The biaxial strain in the (0001) plane at which the maximum zone-centre phonon frequency without LO shift of HfSeS (P3m1) attains 317 cm⁻¹, to within 2 cm⁻¹, is to be determined. For this purpose, calculations are carried out with PBE+D3(BJ) using GPAW. The settings open to calculation are restricted to -3.6, -2.4, -1.2 and 0 %.

A value of 305 cm⁻¹ results from the first run, at 0 %. A value that is too low was obtained in the first run, which used the end point of the range of settings. The remaining settings all lie on one side of it, and -1.2 % is taken next. It gives 312 cm⁻¹.

A straight line through the last two runs reaches the target at about -2.1 %. The nearest available setting is -2.4 %, which gives 320 cm⁻¹. No setting meets the tolerance. The settings -2.4 % and -1.2 % are neighbours, and their results enclose the target of 317 cm⁻¹ without either coming close enough. Of the two, -2.4 % comes closest, giving 320 cm⁻¹. Interpolating linearly between them, the target would be reached at about -1.9 %.

A summary of every run described so far is provided below, with the runs listed in the order in which they were made.

```
strain (%)  max. phonon at Γ, no LO shift (cm⁻¹)
0                                            305
-1.2                                         312
-2.4                                         320
```